The in-plane stress of NaLiSn4As4 (P2/m) is to be brought to 1.4 GPa, within 0.1 GPa, by choice of the biaxial strain in the (001) plane. Runs at several settings are calculated with PBE in CP2K. Runs may be carried out at -1.6, -0.8, +0.8 and +1.6 %, and at no other settings.

The search is started at -0.8 %, where -0.7 GPa results. Because more stretching needs more tensile stress, a value that is too low indicates on which side the next setting should lie. The setting +0.8 % was taken and yielded 0.6 GPa. A straight line through the last two runs reaches the target at about +1.78 %. The nearest available setting, +1.6 %, gives 1.3 GPa. 1.3 GPa at +1.6 % is within the tolerance, so the target is met.